Searching crystals of the NiAs type that contain tellurium for a given formation energy

There are 10 crystals of the NiAs type that contain tellurium to choose from, and the goal is a formation energy of -0.3440 eV/atom within 0.0300 eV/atom. Candidates are calculated in turn with r2SCAN in the unnamed plane-wave code. The volume per atom of each candidate is already known from earlier calculations:

```json
[
  {"candidate": "MgTe", "volume per atom (Å³)": 26.3},
  {"candidate": "TiTe", "volume per atom (Å³)": 21.3},
  {"candidate": "HfTe", "volume per atom (Å³)": 23.3},
  {"candidate": "CoTe", "volume per atom (Å³)": 17.2},
  {"candidate": "MnTe", "volume per atom (Å³)": 24.5},
  {"candidate": "NbTe", "volume per atom (Å³)": 21.7},
  {"candidate": "BeTe", "volume per atom (Å³)": 19.4},
  {"candidate": "NiTe", "volume per atom (Å³)": 18.3},
  {"candidate": "CdTe", "volume per atom (Å³)": 28.5},
  {"candidate": "RhTe", "volume per atom (Å³)": 20.0}
]
```

Earlier results for crystals of the NiAs type that contain tellurium show that those with a larger volume per atom mostly have a lower formation energy. That guides the choice of the next candidate.

Starting with TiTe, the calculated formation energy is -0.6908 eV/atom. Since the value falls short, a candidate with a smaller volume per atom comes next. That is NiTe (18.3 Å³), which gives -0.1494 eV/atom. Drawing a straight line through the last two results gives a volume per atom of roughly 19.4 Å³. The closest remaining match is BeTe at 19.4 Å³, with a result of 0.1016 eV/atom. The value for BeTe went away from the target despite its volume per atom, so that property alone does not settle it. The search goes on from here. To bring the value down, the next candidate has a larger volume per atom: RhTe (20.0 Å³). The result is -0.3446 eV/atom. That result is within the tolerance of the target, so this is the crystal the search was after.